Goal: a volume per atom of 26.6 Å³, to within 0.6 Å³. The candidates are 10 crystals of space group R-3m. PBEsol calculations in the unnamed code are run for one at a time.

We already have the mean atomic mass for all candidates:

```
candidate	mean atomic mass (u)
FeCo2Ni4	58.35
FeNiSi4	37.81
Ta6Al7	98.04
V2GaC	45.90
CsLuS2	93.00
NbAuN2	79.47
HfNbB2	73.25
NiCu	61.12
Pb4SeS3	125.49
TiV2C2	34.75
```

Among crystals of space group R-3m, a higher mean atomic mass mostly goes with a larger volume per atom. Earlier results show this. We use it to pick the next candidate.

For NbAuN2, the first candidate, the calculation gives 13.1 Å³. That is too low. So a crystal with a higher mean atomic mass comes next: Pb4SeS3, whose mean atomic mass is 125.49 u. It gives 26.4 Å³. It meets the tolerance. This crystal is the answer, found after two runs.